### Volume per atom of SnTe (rock salt) as a function of biaxial strain in the plane normal to [001]

For SnTe (rock salt), the biaxial strain in the plane normal to [001] is varied until the volume per atom is within 0.20 Å³ of 34.29 Å³. The runs use r2SCAN in the unnamed plane-wave code. Only the following settings can be computed: -4.18, -2.2, -0.9, 0, +0.51 and +3.11 %.

A first run at 0 % yields 32.31 Å³.

So far the result is too low. It is known that stretching a crystal usually gives it more volume. This points to +3.11 % as the next setting, and it gives 34.29 Å³. With this result the target of 34.29 Å³ is met within the tolerance, after two runs in total.